We search 11 films that contain fluorine for a crystal whose electron affinity is 3.238 eV to within 0.100 eV. Each candidate is calculated separately with PBEsol, using GPAW.

The band gap of each candidate is known from earlier calculations and is listed in the table below.

```
candidate,crystal structure,film,band gap (eV)
CsReN2F2(001),C2/c,12.2 Å,1.6
CaZnF4(001),I4_1/a,8.2 Å,5.1
ZrNF(110),half-Heusler,5.5 Å,2.5
SrF2(001),Pnma,14.8 Å,6.2
PbBrF(100),P4/nmm,4.1 Å,3.4
MgF2(001),rutile,4.6 Å,5.7
RbF(001),rock salt,16.8 Å,5.0
NaZnF3(001),Pnma,5.4 Å,3.9
Cs2HF(11-20),R-3m,6.5 Å,2.4
SrAgSF(100),P4/nmm,4.0 Å,1.2
SiGe2F(001),–,"10 Å, H-capped, F at the surface",0.6
```

Among films that contain fluorine, a larger band gap has mostly gone with a smaller electron affinity in earlier results. This guides which candidate to try next.

The search begins with PbBrF(100), for which the electron affinity is 3.441 eV. The result is too high. Going to a larger band gap leads us to RbF(001) (band gap 5.0 eV), with a result of 0.716 eV. From a straight line through the two most recent results, the target corresponds to a band gap of about 3.5 eV. The closest remaining crystal is NaZnF3(001) (3.9 eV), with a result of 3.240 eV. The result is within the tolerance, so this is the crystal we were looking for.